## A target work function among films with (001) faces that contain silicon

Among 12 films with (001) faces that contain silicon, we seek one with a work function of 4.346 eV, allowing a deviation of 0.060 eV. Each candidate is calculated separately with PBEsol, using VASP 6.6.1. The table below shows the mean nearest-neighbour distance of every candidate, as known from earlier calculations.

```
candidate       crystal structure                     film  mean nearest-neighbour distance (Å)
ZrTiSi4(001)                    –   8 Å, Zr at the surface                                 2.55
CaSi(001)                    Cmcm                   13.5 Å                                 2.73
HfNi2Si(001)                 Pmma                   12.1 Å                                 2.40
W2MoSi6(001)                 C222                   19.8 Å                                 2.51
Co2PtSi6(001)                Immm                   17.1 Å                                 2.31
HfTaNbSi6(001)                  –  13 Å, Hf at the surface                                 2.58
TiSiGe(001)                  C2/c                    6.5 Å                                 2.57
HfTa2Si6(001)                C222                   13.3 Å                                 2.58
TaWMoSi6(001)                   –  10 Å, Ta at the surface                                 2.59
RuSi(001)                   P2_13                    4.7 Å                                 2.38
CoRuSiGe(001)                P2_1                   14.1 Å                                 2.35
Ni3PdSi4(001)                   –   9 Å, Pd at the surface                                 2.34
```

For films with (001) faces that contain silicon, earlier results show that the mean nearest-neighbour distance and the work function mostly move in opposite directions, with a larger mean nearest-neighbour distance usually meaning a smaller work function. This pattern guided which candidates were tried.

For RuSi(001), the first crystal tried, the result is 4.700 eV.

That result is too high, so the next candidate is a crystal with a larger mean nearest-neighbour distance: W2MoSi6(001), whose mean nearest-neighbour distance is 2.51 Å. It gives 4.347 eV.

This crystal is therefore the one the search was looking for, found after two runs.